Problem: at which biaxial strain in the (001) plane does the minimum direct gap of ZnCu2SiTe4 (I-42m) reach 1.079 eV, within 0.009 eV? We answer this with calculations using HSE06 in VASP 6.6.1. The calculations are limited to the settings 0, +0.8, +1.6 and +2.4 %.

We begin at 0 %. The result is 1.175 eV. The first setting lies at the end of the range. Its value is too high. So the search continues on the one side that is left, with +1.6 %. This gives 1.085 eV. The value matches the target within the tolerance. The search is complete after two runs.